My goal was a lattice parameter c of 8.80 Å for H4C8N (P-1), within 0.01 Å, by adjusting the pressure. I did the calculations in the unnamed code at the r2SCAN+D3(BJ) level. I can't choose the setting freely. The runs can be done at 0, 1, 2 and 3 GPa and at no other values.

My first run, at 0 GPa, gave 9.01 Å. The last result was too high, and since pressure usually shortens the lattice parameters, 2 GPa was the sensible next setting. That run gave 8.79 Å. This meets the target of 8.80 Å within the tolerance, and I ended the search after two runs.